Which of these 9 crystals that contain zinc has a longitudinal speed of sound of 5.302 km/s, within 0.090 km/s? We calculate the longitudinal speed of sound one candidate at a time, using PBEsol in the unnamed plane-wave code. The table lists the volume per atom for each candidate, from earlier calculations.

| candidate | volume per atom (Å³) |
|---|---|
| Zn3CdSe2S2 (P3m1) | 22.098 |
| ZnGeP2 (I-42d) | 19.694 |
| Sr2ZnAsP (Cmc2_1) | 25.346 |
| Mg3Zn2CdTe6 (P31m) | 31.577 |
| ZrZnO3 (R-3) | 11.534 |
| ThZn2 (P6/mmm) | 20.614 |
| ZnCuAgSiS4 (I-4) | 18.821 |
| TiZn2PbO6 (R3) | 11.187 |
| ZnCd3Te2S2 (Cmm2) | 27.594 |

Guide for the choice: among crystals that contain zinc, a larger volume per atom has mostly come with a lower longitudinal speed of sound in earlier results.

We start with Zn3CdSe2S2. Result: 4.496 km/s.

Too low, so we look for a smaller volume per atom. ZnCuAgSiS4 has 18.821 Å³. It gives 5.273 km/s.

This is the crystal that was looked for. The search ends after two runs.